Among 15 crystals that contain selenium, one with a band gap of 2.94 eV (tolerance 0.10 eV) is sought. Candidates are calculated one by one using HSE06 in PySCF. The crystal structures were relaxed with PBE beforehand. The known mean atomic mass of each candidate is listed below.

```
candidate	structure	mean atomic mass (u)
Ag2GePbSe4	I-4	101.43
Zn2TeSe	P-4m2	84.33
Zn2SeS	P-4m2	60.45
In2CdTe2Se2	C2	107.88
Cd4Te3Se	P-43m	113.93
SrSe	rock salt	83.30
Hg2TeSe	P-4m2	151.94
Ge3SnSe4	Cmmm	81.56
K2Se	antifluorite	52.39
Zn2TeSe	P3m1	84.33
TaCu3Se4	P-43m	85.93
SnPb3SeS3	Pm-3m	114.43
Cd2SeS	P3m1	83.96
Cd3HgSe2S2	Pm	94.99
Cd3HgSeS3	Pm	89.12
```

The choice of candidates follows a trend seen earlier for crystals that contain selenium. Where the mean atomic mass is higher, the band gap is mostly smaller. Starting with Cd2SeS, the calculated band gap is 1.35 eV. This is too low, so a crystal with a lower mean atomic mass is next: K2Se, with 52.39 u. It gives 2.89 eV. The search ends here with this crystal. Total: two runs.